Finding the right share of Si replaced by Sn for a chosen mean nearest-neighbour distance in SiGe (zinc blende)

At which share of Si replaced by Sn does the mean nearest-neighbour distance of SiGe (zinc blende) reach 2.515 Å, to within 0.010 Å? Calculations with PET-OMAD-S in UPET can answer that. Runs are possible at 0, 25, 50, 75 and 100 %, and at no other settings.

A first calculation is made at 100 %. It returns 2.646 Å. With the first run at a limit of the range and its value too high, the remaining candidates all lie on one side. Trying 50 % next gives 2.479 Å.

The runs at 50 % and 100 % enclose the target, so the search moves to 75 %, between them, where the value is 2.513 Å. This lands close enough to the target of 2.515 Å, and the search stops there.